Finding the biaxial strain in the (110) plane that gives Ge (diamond) the density we want

Suppose we want the density of Ge (diamond) to be 5.355 g/cm³, give or take 0.010 g/cm³. What biaxial strain in the (110) plane is needed? Calculations with WC, using SIESTA 5.4.2, will tell us. Each calculation has to use one of the settings listed here: -3, -2, -1 and 0 %.

A first run at 0 % returns 5.132 g/cm³. So far the value is too low. Since stretching a crystal usually lowers its density, the next setting to try is -2 %, which gives 5.282 g/cm³. A linear estimate from the last two runs points to about -3.0 %. The nearest setting we can use is -3 %, and it gives 5.351 g/cm³. This lies within the tolerance, so the search is finished after three runs.